The lattice parameter a of Ga2SbAs (P3m1) should come to 4.23 Å, within 0.01 Å. I searched for the share of As replaced by P that does this, using MACE-MPA-0 in MACE. We can only run it at 0, 33.3, 66.7 and 100 %.

At 100 %, the result was 4.15 Å. The value from the first run was too low, and that run already used an extreme setting. So the search can only go one way. 33.3 % comes next and gives 4.20 Å. That went the right way, but not far enough. Next was 0 %, further on. It gave 4.23 Å. This lies within the tolerance of the target. The search took three runs.